## Selecting from crystals of space group R3m that contain antimony by lattice parameter c

Among 9 crystals of space group R3m that contain antimony, one with a lattice parameter c of 21.277 Å (tolerance 0.080 Å) is sought. Candidates are calculated one after the other with RPBE in VASP. The mean atomic mass of each candidate is already known and is listed in the following table.

```
candidate  mean atomic mass (u)
TaGe2Sb                   112.0
Ga2SbAs                    84.0
GaInSb2                   107.0
NbGe2Sb                    90.0
VGe2Sb                     79.5
B2SbAs                     54.6
Al2SbP                     51.7
Al2SbAs                    62.7
In2SbAs                   106.6
```

The choice of candidates is guided by earlier results for crystals of space group R3m that contain antimony, in which a higher mean atomic mass mostly came with a larger lattice parameter c.

Starting with B2SbAs, we obtain a lattice parameter c of 17.662 Å. This is too low, so a crystal with a higher mean atomic mass is next: TaGe2Sb, whose mean atomic mass is 112.0 u. It gives 21.261 Å. This crystal therefore meets the requirement, which completes the search.